## Search among crystals of space group P-3m1 that contain nitrogen for a set mean nearest-neighbour distance

Among 11 crystals of space group P-3m1 that contain nitrogen, one with a mean nearest-neighbour distance of 2.197 Å (tolerance 0.005 Å) is sought. The mean nearest-neighbour distance is calculated candidate by candidate using r2SCAN in VASP. Each candidate's mean atomic mass is available beforehand and is given in the table.

```
candidate   mean atomic mass (u)
Hf3TiNb2N6                  71.1
Hf2SiN4                     63.0
HfNbN2                      74.9
Hf3Nb2MoN6                  75.1
HfMo3N4                     65.3
HfWN2                       97.6
Zr2SN2                      48.5
Ti4Nb2CN5                   38.3
Ti6C5N                      30.1
Ba6Na2PN                    91.5
NbMo2N3                     54.5
```

For crystals of space group P-3m1 that contain nitrogen, previous results suggest that the mean nearest-neighbour distance is mostly larger when the mean atomic mass is higher, and the candidates are chosen with this in mind. Starting with NbMo2N3, the result is 2.187 Å. The result falls short of the target, so a crystal with a higher mean atomic mass is needed. Hf2SiN4, with 63.0 u, gives 1.875 Å. For Hf2SiN4 the result moves away from the target, which shows that the mean atomic mass does not decide everything. As the result is too low, the search moves to a higher mean atomic mass, choosing Ba6Na2PN (91.5 u). This gives 3.122 Å. Drawing a straight line through the two latest results gives a mean atomic mass of about 70.4 u. Hf3TiNb2N6, with 71.1 u, is the nearest of those remaining and gives 2.208 Å. Too high, so HfMo3N4 is chosen next for its lower mean atomic mass of 65.3 u. Its result is 2.195 Å. The search is complete after five runs, as this is the crystal sought.